Using GLLB-SC in GPAW, we look for the pressure that brings the band gap of Hf2GeO6 (C222) to 8.539 eV, within 0.005 eV. The geometries used here come from an earlier relaxation with PBEsol. Keep in mind, though, that runs are possible at 0, 0.5, 1 and 2 GPa and nowhere in between.

First we try 0 GPa. That gives 8.428 eV. An extreme setting was tried first, and its value is too low. The search therefore moves to the remaining side, starting with 0.5 GPa, which yields 8.458 eV. From the last two runs, a straight line suggests about 1.85 GPa. So 2 GPa is next, being the nearest we have, and it comes out at 8.537 eV. That result is within the tolerance, and the search ends.

If you want the whole sequence at a glance, every run so far is in the table below, in the order it was made.

| pressure (GPa) | band gap (eV) |
|---|---|
| 0 | 8.428 |
| 0.5 | 8.458 |
| 2 | 8.537 |